We search for the biaxial strain in the (010) plane that brings the band gap of Na2H3CO4F (P2_1/m) to 5.18 eV. The tolerance is 0.01 eV. All runs use PBE+D3(BJ) in CP2K. These calculations start from structures already relaxed with r2SCAN. Calculations can be done for -2, -1, 0, +1 and +2 % and for no other setting.

We start at 0 %. The result is 5.30 eV. The value is above the target. The direction is not yet known, so a second run follows at +1 %. It gives 5.24 eV. A linear estimate from the last two runs points to about +2.0 %. We run at +2 %, the closest setting available. The result is 5.18 eV. The result lies within the tolerance. No further runs are needed.